**Reaching a target density in TaMoSe4 (P-6m2) by varying the biaxial strain in the (0001) plane**

The aim is to find the biaxial strain in the (0001) plane at which the density of TaMoSe4 (P-6m2) reaches 8.325 g/cm³, within 0.020 g/cm³. Calculations with PBE+D3(BJ) in GPAW are used to answer this. Runs can be performed at -2.25, -1.5, -0.75 and 0 %, and at no settings in between.

The first run, at 0 %, gives 8.006 g/cm³. At this point the result is too low. It is known that stretching a crystal usually lowers its density. This points the search toward -0.75 %, where the value is 8.107 g/cm³. According to a straight line through the previous two runs, the target lies at about -2.37 %. At -2.25 %, the setting closest to this, the calculation gives 8.314 g/cm³. That value is close enough to the target of 8.325 g/cm³, and no further runs are needed.